## Young's modulus among crystals of space group P6_3/mmc

We seek, among 11 crystals of space group P6_3/mmc, a crystal whose Young's modulus is 219 GPa to within 10 GPa. Each candidate is calculated in turn using MACE-MPA-0 in MACE.

The table lists the mean nearest-neighbour distance of every candidate, taken from earlier calculations.

| candidate | mean nearest-neighbour distance (Å) |
|---|---|
| Nb4Al3C6 | 2.1075 |
| InCoCu | 2.5631 |
| Zr2SeC | 2.4615 |
| Nb3AlC2 | 2.3124 |
| GaRu2 | 2.5342 |
| TiMo3N4 | 2.1641 |
| CrB2 | 1.8629 |
| TaC | 2.1332 |
| Nb2BAs | 2.3862 |
| Zn4AlInO7 | 1.9813 |
| CoIrGe | 2.4781 |

For crystals of space group P6_3/mmc, earlier results indicate that the Young's modulus is mostly lower where the mean nearest-neighbour distance is larger. The choice of candidates follows this trend.

1. A first calculation, for Nb4Al3C6, yields a Young's modulus of 330 GPa.
2. The result exceeds the target. We therefore choose Nb3AlC2, whose mean nearest-neighbour distance is larger (2.3124 Å), and obtain 298 GPa.
3. The value exceeds the target, so the choice moves to a larger mean nearest-neighbour distance. Zr2SeC (2.4615 Å) gives 222 GPa.

Since this agrees with the target 219 GPa, the crystal sought has been found.